The search covers 10 crystals that contain titanium, with the goal of a maximum zone-centre phonon frequency without LO shift of 668.7 cm⁻¹ within 20.0 cm⁻¹. One candidate at a time is calculated with PET-MAD-S 1.6, run in UPET. The mean nearest-neighbour distance of each candidate is already known from earlier calculations and is listed in the table below.

| candidate | mean nearest-neighbour distance (Å) |
|---|---|
| HfTiAsC (P3m1) | 2.331 |
| TiNbAl5Cu (P4/mmm) | 2.693 |
| Zr2TiNbN4 (C2/m) | 2.195 |
| ZrTiO4 (P2/c) | 1.952 |
| La2TiS2N2 (P-6m2) | 2.424 |
| TiNi (P2_1/m) | 2.512 |
| TiNbPtRu (P4mm) | 2.668 |
| TiCu (R-3m) | 2.700 |
| TiTlCuN2 (P-4m2) | 2.184 |
| TiAlIrW (F-43m) | 2.683 |

Earlier results for crystals that contain titanium show that those with a larger mean nearest-neighbour distance mostly have a lower maximum zone-centre phonon frequency without LO shift. This trend guides the choice of the next candidate.

The search starts with La2TiS2N2. Its calculated maximum zone-centre phonon frequency without LO shift is 486.7 cm⁻¹.

The result lies below the target, so the next choice is TiTlCuN2, with a smaller mean nearest-neighbour distance of 2.184 Å. This gives 533.2 cm⁻¹.

Since the last result is too low, ZrTiO4 is chosen next for its smaller mean nearest-neighbour distance of 1.952 Å. The calculation gives 795.7 cm⁻¹.

What the results and the search rule suggest is a crystal with a mean nearest-neighbour distance from 1.952 Å to 2.184 Å. No candidate that has not yet been tried lies in that interval. The search is therefore closed after three runs without a match, and the closest value reached was that of ZrTiO4, at 795.7 cm⁻¹.